On the biaxial strain in its plane needed for a given work function in CoC2S2N2 (single layer)

For CoC2S2N2 (single layer), the aim is a work function of 4.66 eV, within 0.01 eV, and the biaxial strain in its plane needed for it is sought through calculations with LDA in Quantum ESPRESSO 7.5. Runs could be performed at 0, +1, +2 and +3 % and at no other settings.

At 0 %, the first run yields 4.60 eV.

With the first run placed at the extreme end of the range and its result too low, the search could only move in one direction. +2 % was therefore tried next, giving 4.72 eV.

By a linear estimate from the last two runs, the target lies at about +1.0 %. At +1 %, the nearest setting available, the value is 4.66 eV.

That result is within the tolerance, and no further runs were needed.